Using HSE06 in VASP, we look for the biaxial strain in the (001) plane at which AlGaSe2 (I4/mcm) reaches a volume per atom of 23.87 Å³, allowing a deviation of 0.03 Å³. We cannot choose the setting freely, because runs are possible only at 0, +0.5, +1 and +1.5 %.

The search begins at 0 %, where the value is 23.70 Å³. As stretching a crystal usually gives it more volume, and the present value is too low, the search moves towards +0.5 %. With this setting we obtain 23.89 Å³. This agrees with the target within the tolerance, which concludes the search.